In this part we want to find the pressure at which the lattice parameter a of GaBAsN (P-6m2) reaches 3.2575 Å, within 0.0006 Å. To answer this we ran calculations with r2SCAN+D3(BJ) in the unnamed code. The calculations could be done at 0, 0.5, 1, 1.5 and 2 GPa only.

The run at 0 GPa comes out at 3.2674 Å. Our current value is too high. From physics we expect that pressure usually shortens the lattice parameters. Following that, we chose 1 GPa, and it gave 3.2606 Å. Following a straight line through the two latest points, the target should be at roughly 1.46 GPa. At 1.5 GPa, the closest setting available, we get 3.2574 Å. That lies within the tolerance of the target, so no more runs are needed.

Here are all of the runs from this section, listed in the order they were carried out.

<table>
<tr><th>pressure (GPa)</th><th>a (Å)</th></tr>
<tr><td>0</td><td>3.2674</td></tr>
<tr><td>1</td><td>3.2606</td></tr>
<tr><td>1.5</td><td>3.2574</td></tr>
</table>